**Which of the crystals that contain tin has the wanted minimum direct gap?**

Here it is shown how one of 10 crystals that contain tin can be found with a minimum direct gap within 0.10 eV of 3.20 eV. Each calculation is made with rev-vdW-DF2 in VASP 6.6.1 and covers a single candidate. From earlier calculations, the mean nearest-neighbour distance is already available for every candidate. These values are shown below.

\begin{tabular}{lrr}
\hline
candidate & structure & mean nearest-neighbour distance (Å) \\
\hline
Zn3SnS4 & Pm & 2.3254 \\
GeSn3O4 & I4mm & 2.1501 \\
SnF2 & P2\_12\_12\_1 & 2.1467 \\
HfSnO4 & P-4m2 & 2.0465 \\
ZnSn2F6 & Immm & 2.1572 \\
Zr2Sn2Se7S & P3m1 & 2.6958 \\
SnPb4TeSe4 & R3m & 3.0810 \\
PtSn2Se5S & Cm & 2.5861 \\
Ge2Sn2TeSeS2 & Pm & 2.5938 \\
SnPbSeS & Amm2 & 2.7260 \\
\hline
\end{tabular}

For crystals that contain tin, the mean nearest-neighbour distance and the minimum direct gap have mostly moved in opposite directions in earlier results: a larger mean nearest-neighbour distance went with a smaller minimum direct gap. The next candidate is chosen on this basis.

A value of 0.26 eV is obtained for SnPb4TeSe4, the first candidate.

A smaller mean nearest-neighbour distance should bring the value up, so ZnSn2F6 is chosen, with 2.1572 Å. Its result is 3.24 eV.

The crystal that was sought has thus been found.